Suppose we need a crystal with a density of 5.972 g/cm³, within 0.200 g/cm³, from a set of 11 crystals that contain ruthenium. Calculations with PBE in VASP are done for one candidate after another. The following table gives the known mean atomic mass for every candidate.

```
candidate              structure  mean atomic mass (u)
ZrRu4Si                    F-43m                 87.26
Ti4RuC                     P-6m2                 50.76
Na3RuOs                   P6/mmm                 72.05
Ru3B2                         C2                 64.97
Ti4RuC                     P-3m1                 50.76
KRu                         R-3m                 70.08
CuRu4                      P-3m1                 93.57
Ru2Sn                     P6/mmm                106.95
RuS2                        Pa-3                 55.06
Al10Ni4Pd4PtRu                Pm                 61.32
CsRuSi3         cubic perovskite                 63.65
```

Earlier results for crystals that contain ruthenium show that those with a higher mean atomic mass mostly have a higher density. This guides the choice of the next candidate.

The first candidate is Ru3B2, and its density comes out as 9.701 g/cm³. Since the result is too high, we move to Ti4RuC (P-6m2), whose mean atomic mass of 50.76 u is lower. Its result is 5.703 g/cm³. The value lies below the target, so the next candidate should have a higher mean atomic mass. We choose RuS2 (55.06 u) and obtain 6.096 g/cm³. This is the crystal that was sought, so the search ends here.